The question addressed here is which of 13 indium-doped crystals reaches a change in volume per atom of 5.49 %, allowing a deviation of 0.09 %. Candidates were calculated singly with GFN1-xTB in tblite 0.8.0. The distance to the site's neighbours of each candidate is known from earlier calculations and is listed in the table below.

```
candidate,crystal structure,defect,mean distance to neighbours (Å)
GeC,R3m,"In-doped, cell of 30 atoms",2.210
Si3Ge,Pmm2,"In-doped, +1% biaxial strain in the (100) plane, cell of 32 atoms",2.647
Si3SnC4,P3m1,"In-doped, cell of 32 atoms",2.172
Si2Ge3Sn,I-4m2,"In-doped, cell of 30 atoms",2.681
BN,zinc blende,"In-doped, cell of 54 atoms",1.907
Al4AsP3,R3m,"In-doped, cell of 32 atoms",2.615
AlGa3AsP3,Amm2,"In-doped, cell of 32 atoms",2.628
AlGa2As3,Imm2,"In-doped, cell of 30 atoms",2.668
Al4GaP5,R3m,"In-doped, cell of 30 atoms",2.630
SiGe2C3,Cm,"In-doped, cell of 36 atoms",2.302
Si9Sn5,R3m,"In-doped, cell of 42 atoms",2.676
Al5B2As5P2,R3m,"In-doped, cell of 42 atoms",2.599
Ge3Sn,P-3m1,"In-doped, cell of 32 atoms",2.686
```

Within indium-doped crystals, the distance to the site's neighbours and the change in volume per atom have mostly moved in opposite directions in earlier results, those with a larger distance to the site's neighbours having a smaller change in volume per atom. The next candidate is chosen accordingly.

A first calculation on In-doped SiGe2C3 yields 0.56 %. The next candidate is In-doped BN, selected for its smaller distance to the site's neighbours of 1.907 Å, since the previous value was too low. Its result is 5.45 %. The result for In-doped BN, 5.45 %, lies within the tolerance, which ends the search after two runs.